For Ti2Nb3Mo3 (Pmm2), the biaxial strain in the (010) plane giving a density of states near the Fermi level of 1.22 states/eV per atom within 0.01 states/eV per atom is searched for, using r2SCAN as implemented in GPAW. The settings considered here are restricted to -1.2, 0, +1.2 and +2.4 %.

An initial run is made at -1.2 % and results in 1.13 states/eV per atom.

The first calculation used the setting at one end of the range and gave a value below the target. The search was accordingly restricted to the remaining side, where +1.2 % yielded 1.22 states/eV per atom. The target is thus reached within the tolerance, and the search was completed after two runs.